We look for a crystal with an effective electron mass of 0.79 mₑ, allowing 0.02 mₑ. There are 10 candidates, all crystals that contain potassium. The calculations use mBJ in VASP, one candidate at a time. All structures had been relaxed with PBE first. That is a different method from the one used here. Earlier calculations provide the minimum direct gap. The table shows it for each candidate.

```
candidate,minimum direct gap (eV)
KNbS3 (R3m),1.730
KCa4AsO3 (P-6m2),3.416
KLaTi2O6 (Amm2),3.365
CsKF2 (R-3m),8.041
K2CuSb (Cmcm),1.865
Cs3KAg2Bi2 (Pm),1.442
K2LiSb (Cmcm),1.970
Cs2KInF6 (Fm-3m),8.317
KLi6BiO6 (R-3m),2.749
K2GeO3 (C2/c),4.733
```

Among crystals that contain potassium, earlier results link minimum direct gap and effective electron mass. A larger minimum direct gap mostly means a larger effective electron mass. We pick candidates on that basis.

The first candidate is K2CuSb. Its effective electron mass comes out as 0.50 mₑ. That is too low. So a crystal with a larger minimum direct gap is next: KCa4AsO3, with 3.416 eV. It gives 0.72 mₑ. Below the target. The next candidate, CsKF2, has a larger minimum direct gap of 8.041 eV. It gives 0.84 mₑ. This is too high, so we need a smaller minimum direct gap. K2GeO3 has 4.733 eV. Its result is 0.78 mₑ. This crystal fits. The search stops here.